For Ca (fcc), which pressure gives a lattice parameter a of 5.4845 Å, within 0.0100 Å? Each run is an MEAM calculation in LAMMPS 22 Jul 2025. The calculations can be done at 0, 1, 2 and 4 GPa and at no other setting.

A first calculation at 0 GPa yields 5.5805 Å.

Because pressure usually shortens the lattice parameters and the current value is too high, the next setting to try is 1 GPa. This yields 5.4907 Å.

The result is close enough to the target 5.4845 Å. No further run is needed.